# A screen of films with (11-20) faces by electron affinity

This part of the data set asks which of 15 films with (11-20) faces has an electron affinity of 0.655 eV, within 0.060 eV. The electron affinity is calculated for one candidate at a time with PBE0@PBE in GPAW. All crystal structures in this set come from an earlier relaxation with PBEsol.

Earlier calculations give the band gap for every candidate, as shown in the following table.

```
candidate	crystal structure	film	band gap (eV)
AlP(11-20)	wurtzite	9.7 Å	3.3
BeO(11-20)	wurtzite	10.8 Å	8.4
ZnHgSeS(11-20)	R3m	4.1 Å	3.4
NaNbO3(11-20)	R3c	8.2 Å	5.4
Al2SbAs(11-20)	P3m1	6.3 Å	1.8
Ge3TeSeS(11-20)	P3m1	9.9 Å	1.6
Zn2TeS(11-20)	R3m	4.0 Å	4.4
AlAs(11-20)	wurtzite	6.0 Å	2.3
AlIn2Sb3(11-20)	P3m1	9.1 Å	1.9
Si(11-20)	P6_3/mmc	11.5 Å, H-capped	2.4
NaSbTe2(11-20)	R-3m	6.5 Å	1.1
Al2Ga5In3N10(11-20)	–	8 Å, Al at the surface	2.9
Ga2AsP(11-20)	P3m1	7.8 Å	2.9
Zn3Hg2TeS4(11-20)	–	8 Å, Te at the surface	3.1
Zn3SeS2(11-20)	P3m1	3.9 Å	4.6
```

Within films with (11-20) faces, previous results show an opposite trend between the two properties: as the band gap increases, the electron affinity mostly decreases. The next candidate is chosen with this in mind.

For the first candidate, ZnHgSeS(11-20), the calculation gives 3.349 eV. The last result is too high, so a crystal with a larger band gap is next: NaNbO3(11-20), whose band gap is 5.4 eV. It gives 3.269 eV. That is above the target. The next candidate therefore has a larger band gap: BeO(11-20), at 8.4 eV, which gives 0.689 eV. This crystal meets the target of 0.655 eV, which ends the search.